PBEsol calculations in VASP are used to find the pressure at which Si (diamond) has a mean nearest-neighbour distance of 2.329 Å, to within 0.002 Å. Runs are limited to 0, 1.5, 3, 4.5 and 6 GPa.

At 4.5 GPa the calculation gives 2.319 Å.
So far the result is too low. Because pressure usually brings the atoms closer together, the search moves to 1.5 GPa. The result there is 2.341 Å.
On a straight line through the last two runs, the target falls at about 3.1 GPa. The run at 3 GPa, closest to that, gives 2.330 Å.
This meets the target within the tolerance, and no further runs are needed.